We look for a crystal among 12 crystals of space group P3m1 that contain germanium whose bulk modulus is 115.96 GPa, within 5.00 GPa. The bulk modulus is calculated with PET-OMat-S, using UPET 0.3.1, for one candidate after the other.

The table below collects the mean nearest-neighbour distance of the candidates, taken from earlier calculations.

| candidate | mean nearest-neighbour distance (Å) |
|---|---|
| Ni3PtSiGe | 2.41 |
| Ni3Pt2Si3Ge2 | 2.40 |
| Pd3Pt2Ge2Sn3 | 2.64 |
| HfSi4GeC6 | 1.93 |
| KNaGe7 | 2.82 |
| MgGeN2 | 1.89 |
| Si4GeC5 | 1.90 |
| TaGe2B | 2.29 |
| Co3SiGe | 2.32 |
| Si4GeSnC4 | 1.97 |
| NiPdGe | 2.45 |
| SiGe2 | 2.43 |

The choice of candidate is guided by earlier results for crystals of space group P3m1 that contain germanium, in which a larger mean nearest-neighbour distance mostly came with a lower bulk modulus.

We begin with KNaGe7. Its bulk modulus comes out as 37.92 GPa.

Since the result is below the target, we look for a smaller mean nearest-neighbour distance. Ni3Pt2Si3Ge2, at 2.40 Å, gives 112.81 GPa.

This crystal is the one we were looking for, so the search ends after two runs.